Search for a specified effective electron mass in crystals that contain arsenic

The aim is to find, among 10 crystals that contain arsenic, one whose effective electron mass equals 0.135 mₑ within 0.010 mₑ. Candidates are calculated one at a time with PBEsol, using SIESTA 5.4.2. Values of band gap for all candidates, known from earlier calculations, are collected in the table below.

| candidate | band gap (eV) |
|---|---|
| Al3In2AsP4 (R3m) | 1.29 |
| Mg3As2 (Pn-3m) | 0.53 |
| MgSiAs2 (Pna2_1) | 1.50 |
| Al4SbAs3 (Amm2) | 0.76 |
| Ba2TaAsO6 (Fm-3m) | 2.34 |
| Ga5As4P (R3m) | 0.59 |
| Ga3As2P (P6_3mc) | 0.84 |
| K2LiAs (P6_3/mmc) | 0.55 |
| Ga2In3As2P3 (Imm2) | 0.41 |
| Al3SbAs2 (Imm2) | 1.03 |

Earlier results for crystals that contain arsenic link a larger band gap to a larger effective electron mass in most cases, and the candidates are chosen accordingly.

For Ga2In3As2P3, the first candidate, the effective electron mass comes out as 0.040 mₑ.

Being below the target, the result calls for a larger band gap. The next candidate, Al4SbAs3 at 0.76 eV, gives 0.132 mₑ.

This crystal meets the target, and no further candidates are examined.